The aim here is to find the strain along [001] under uniaxial stress at which LaAlO3 (I4/mcm) has a density of 6.42 g/cm³, to within 0.01 g/cm³. The runs were done with PBE in VASP. Calculations are available only at the following settings: -3, -1.5, 0, +1.5 and +3 %.

At 0 %, the starting point, the result is 6.38 g/cm³. The value so far is too low. Since stretching a crystal usually lowers its density, the next setting to try is -1.5 %, which gives 6.42 g/cm³. The search is finished: the result lies within the tolerance, reached in two runs.